The mean nearest-neighbour distance of Cr (bcc) is to be brought to 2.59 Å, within 0.01 Å, by choosing the share of Cr replaced by Mo. Each run is a PET-OMAD-S calculation in UPET. Calculations can only be run at the following settings: 0, 25, 50, 75 and 100 %.

Starting at 25 %, the calculation gives 2.51 Å. The result is too low. To find the direction a second run is needed: at 75 % it gives 2.65 Å. A linear estimate from the last two runs puts the target near 54 %. We take the closest setting, 50 %, and obtain 2.58 Å. The result agrees with the target of 2.59 Å within the tolerance, so no further runs are needed.

Below is a summary of every run, listed in the order in which it was done.

```json
[
  {"share replaced (%)": 25, "mean nearest-neighbour distance (Å)": 2.51},
  {"share replaced (%)": 75, "mean nearest-neighbour distance (Å)": 2.65},
  {"share replaced (%)": 50, "mean nearest-neighbour distance (Å)": 2.58}
]
```